The aim is to find the strain along [0001] under uniaxial stress at which GaAlP2 (P3m1) has a minimum direct gap of 1.524 eV within 0.006 eV, using PBE calculations in ABINIT. Runs are available only at -2, -1, 0, +1 and +2 %.

Run 1 at −1 %: 1.483 eV.

This is too low, and one run does not show which way to go, so a second run is made at 0 %. It gives 1.526 eV.

The result matches the target of 1.524 eV within the tolerance, so the search stops after two runs.

The exact target of 1.524 eV would lie near −0.05 %, judging by interpolation between runs.